**Among crystals with the Heusler structure, one crystal with the wanted shear modulus**

Which of 11 crystals with the Heusler structure has a shear modulus of 40.35 GPa, within 2.00 GPa? The shear modulus is calculated with PBEsol in GPAW, one candidate at a time.

For each candidate, the mean nearest-neighbour distance is already known from previous calculations:

```
candidate  mean nearest-neighbour distance (Å)
Mg2AgAu                                   2.83
Ca2LiGa                                   3.21
Li2CdSn                                   2.87
AuPd2Bi                                   2.85
Mg2CdAu                                   2.88
LiGaAg2                                   2.71
AlOs2Mo                                   2.64
Li2CdSi                                   2.72
LuTlCu2                                   2.81
KNa2P                                     3.10
LuTiRu2                                   2.74
```

Earlier results for crystals with the Heusler structure show that those with a larger mean nearest-neighbour distance mostly have a lower shear modulus, and this guides the choice among the candidates.

The first calculation, for Li2CdSn, yields 19.28 GPa. The last result lies below the target, which points to a crystal with a smaller mean nearest-neighbour distance. LuTiRu2, at 2.74 Å, produces 76.00 GPa. A linear estimate from the last two results gives a mean nearest-neighbour distance of about 2.82 Å. LuTlCu2 is nearest among those left. Its mean nearest-neighbour distance is 2.81 Å, and it gives 39.06 GPa. This crystal fulfils the requirement, and no further candidates need to be examined.